## Controlling the band gap of HfAl2SnO6 (P4/mmm) with the pressure: a worked exercise

Our target is a band gap of 2.747 eV for HfAl2SnO6 (P4/mmm), with a tolerance of 0.004 eV. The quantity to vary is the pressure. Calculations are done with HSE06@PBE in GPAW. The geometries used here come from an earlier relaxation with PBE. Runs are possible only at the settings 0, 2, 4 and 6 GPa.

We begin at 0 GPa. The result is 2.804 eV. The first setting lies at the end of the range. Its value is too high. So the search continues on the one side that is left, with 2 GPa. This gives 2.777 eV.

A straight line through the last two runs reaches the target at about 4.2 GPa. The nearest available setting is 4 GPa. It gives 2.750 eV. That is close enough to 2.747 eV. No further run is needed.